The task is to find the biaxial strain in the (010) plane at which FeNi4Pd2Pt (Pmm2) has a density of 11.730 g/cm³, within 0.006 g/cm³. For this, calculations are made with EAM in LAMMPS 22 Jul 2025. It should be kept in mind that runs are possible at -0.5, 0, +0.5 and +1 % and at no other settings.

The search is started at 0 %, where 11.686 g/cm³ is obtained. So far the result is too low. It is known that stretching a crystal usually lowers its density. Accordingly, -0.5 % is tried next, and 11.726 g/cm³ is obtained. The required accuracy has been reached, and the search is finished with two runs.